**Finding a crystal with a chosen longitudinal speed of sound among crystals of space group P3m1**

We want a crystal with a longitudinal speed of sound of 5.39 km/s, give or take 0.10 km/s, from a set of 14 crystals of space group P3m1. Each candidate gets its own PET-OMat-S calculation in UPET 0.3.1. For guidance, here is the known mean atomic mass of each candidate.

```json
[
  {"candidate": "Si2Ge3Sn", "mean atomic mass (u)": 65.5},
  {"candidate": "NbMoSiC", "mean atomic mass (u)": 57.2},
  {"candidate": "Si3Ge2PbC2", "mean atomic mass (u)": 57.6},
  {"candidate": "AlInSbN", "mean atomic mass (u)": 69.4},
  {"candidate": "Hf2TaSiC2", "mean atomic mass (u)": 98.3},
  {"candidate": "Al4AsP3", "mean atomic mass (u)": 34.5},
  {"candidate": "B3SbAsP", "mean atomic mass (u)": 43.3},
  {"candidate": "Mn2Fe3Co", "mean atomic mass (u)": 56.1},
  {"candidate": "Zn3Cd5SeS7", "mean atomic mass (u)": 66.3},
  {"candidate": "CoSnN2", "mean atomic mass (u)": 51.4},
  {"candidate": "TiMoC", "mean atomic mass (u)": 51.9},
  {"candidate": "AlFeAsN", "mean atomic mass (u)": 42.9},
  {"candidate": "Ti2MoCN2", "mean atomic mass (u)": 38.6},
  {"candidate": "Al3CuIr", "mean atomic mass (u)": 67.3}
]
```

We can use a trend seen before in crystals of space group P3m1: a higher mean atomic mass mostly comes with a lower longitudinal speed of sound. It points to the next candidate.

1. Candidate one is Mn2Fe3Co, which gives 5.98 km/s.
2. The last result sits above the target. Next comes Si2Ge3Sn, with its higher mean atomic mass of 65.5 u, and it gives 5.00 km/s.
3. The linear estimate is a mean atomic mass of about 61.8 u. Si3Ge2PbC2, whose mean atomic mass is 57.6 u, comes nearest and gives 5.42 km/s.

Found it after three runs. The search ends.